Searching crystals of three elements for a crystal with a wanted band gap

Which of 13 crystals of three elements has a band gap of 2.25 eV, within 0.10 eV? We calculate the band gap one candidate at a time with vdW-DF-C09 in SIESTA. All structures had been relaxed with PBE before these calculations. For all candidates, the mean atomic mass is known in advance:

| candidate | mean atomic mass (u) |
|---|---|
| Si2GeN4 (Pm) | 26.4 |
| HfTiO4 (Pmn2_1) | 48.4 |
| GaInN2 (Ima2) | 53.1 |
| Mg3CdO4 (C2/m) | 31.2 |
| ZnCr2O4 (spinel) | 33.3 |
| BiVO4 (P-4m2) | 54.0 |
| NiPt3Si4 (Pm) | 94.5 |
| TiSiGe (C2/c) | 49.5 |
| ScZn3Ag4 (Im-3m) | 84.1 |
| AlGa2As3 (Imm2) | 65.2 |
| Zr6FeTe2 (P-62m) | 95.4 |
| La3YCl12 (P-6) | 58.2 |
| ZrWB4 (P-6m2) | 53.1 |

For crystals of three elements, earlier results suggest that the band gap is mostly smaller where the mean atomic mass is higher, and the search follows this trend.

Our first calculation, for BiVO4, yields 0.00 eV. The value is too low, and Mg3CdO4, having a lower mean atomic mass of 31.2 u, is therefore examined. It gives 2.19 eV. This crystal fits the search, and no further candidates need to be checked.